## Finding the pressure at which SrO (rock salt) reaches a target minimum direct gap

Target: a minimum direct gap of 5.330 eV ± 0.030 eV for SrO (rock salt). Runs with G0W0@LDA in ABINIT 10.8.3 vary the pressure until the target is met. Structure relaxation precedes these calculations and uses r2SCAN. Runs are possible only at 0, 5, 10 and 20 GPa.

We start at 0 GPa and get 5.493 eV.

The opening run takes an extreme setting. Its value comes out too high, so only the settings on one side stay in play. Next is 5 GPa, which gives 5.440 eV.

The linear estimate from the last two runs is about 15.4 GPa. We run at 20 GPa, the closest available setting, and get 5.236 eV.

A straight line through the last two results puts the target at roughly 13.1 GPa. At 10 GPa, the nearest setting available, the value is 5.384 eV.

10 GPa and 20 GPa sit next to each other in the list of settings. Their results enclose 5.330 eV, but each misses it by more than the tolerance. The search stops here with 10 GPa as the closest, at 5.384 eV. A straight line between the two points crosses the target near 13.6 GPa.